### Setting the share of Se replaced by Te to get the target density for In2SeS (R3m)

To see where the density of In2SeS (R3m) comes to 5.10 g/cm³ within 0.01 g/cm³, I varied the share of Se replaced by Te and calculated each case with r2SCAN+D4 in the unnamed code. Runs are possible only at 0, 33.3, 66.7 and 100 %.

My first run, at 33.3 %, gave 5.04 g/cm³. That is too low, and from one run I couldn't tell which way to go, so I tried 66.7 % next. It gave 5.10 g/cm³. Close enough to the target, so I stopped here.